We determine the pressure for which the change in volume per atom of MgGeO3 (I4/mcm) equals -2.45 % within 0.20 %, and we do so by running PBE calculations in VASP. We can only run the calculations at 2.5, 5, 7.5 and 10 GPa.

The search starts at 10 GPa, where the result is -4.83 %. I start at one end of the range, and the result falls short. This leaves settings on one side only. With 5 GPa, the value becomes -2.58 %. This lies within the tolerance of the target, so the search ends after two runs.